The question was at which thickness of a film with (10-10) faces the electron affinity of AlN (wurtzite) comes to 2.859 eV, within 0.010 eV. We answered it with vdW-DF-cx calculations in SIESTA. The calculations used structures that had previously been relaxed with r2SCAN. Runs can be performed at 8.1, 10.8, 13.5 and 16.2 Å, and at no other setting.

The initial run at 10.8 Å resulted in 2.958 eV. The value was too high, but one run cannot show the direction. We therefore ran a second calculation at 8.1 Å and obtained 3.052 eV. Reversing the direction, we ran next at 16.2 Å, which gave 2.860 eV. This meets the tolerance. In total, the search required three runs.